Target band gap among crystals that contain yttrium

Here I try to find, out of 11 crystals that contain yttrium, one whose band gap is 1.60 eV within 0.10 eV. Each candidate is calculated separately with SCAN in GPAW 26.7.0. The geometries used here had been relaxed with PBE in advance.

The table gives the known mean atomic mass of each candidate.

```
candidate    structure  mean atomic mass (u)
YTaO4             Cmmm                  55.6
YSc2N3           P-3m1                  36.8
YRu2ReSi2         Cmmm                  88.9
YOs2ReSi2         Cmmm                 118.6
YScAlInO6           R3                  37.2
Li6LaYSb4         P2/m                  63.0
YSc2N3            Immm                  36.8
YAl2       cubic Laves                  47.6
YAl3B2N6          P3m1                  23.0
YAlInN3             Cm                  45.5
Y2PS            P4/mmm                  60.2
```

My choice was guided by earlier results for crystals that contain yttrium. In these, a higher mean atomic mass mostly comes with a smaller band gap.

For YAl2, the first candidate, I get 0.00 eV.

To bring the value up, I pick YAl3B2N6, with a lower mean atomic mass (23.0 u), and get 2.64 eV.

To bring the value down, I pick YAlInN3, with a higher mean atomic mass (45.5 u), and get 1.58 eV.

With this result, the search is complete. This is the crystal I was after.